The task is to find the biaxial strain in the (0001) plane at which SiSn7 (P3m1) has a strain normal to the plane of −0.79 %, within 0.07 %. For this, calculations are made with SCAN in VASP 6.6.1. It should be kept in mind that runs are possible at -1.5, -0.75, +0.75 and +1.5 % and at no other settings.

The search is started at −0.75 %, where 0.34 % is obtained. A value that is too high has been obtained. As a crystal that is stretched in a plane usually gets thinner across it, the next run is made at +1.5 %. This run yields −0.76 %. At +1.5 %, −0.76 % is obtained, which is close enough to −0.79 %. In total, two runs were needed.